Biaxial strain in the (0001) plane as a control on the band gap of BiI3 (P-3)

Using PBE+D3(BJ) in Quantum ESPRESSO, we look for the biaxial strain in the (0001) plane that brings the band gap of BiI3 (P-3) to 2.354 eV, allowing a tolerance of 0.004 eV. It should be kept in mind that the calculations were restricted to 0, +1.2, +2.4 and +3.6 %.

A first calculation at 0 % gives a value of 2.394 eV.

A value that is too high at the very end of the range leaves only one direction open. The search accordingly moves to +2.4 %, where the result is 2.351 eV. The value falls within the tolerance, and the search stops here, having used two runs.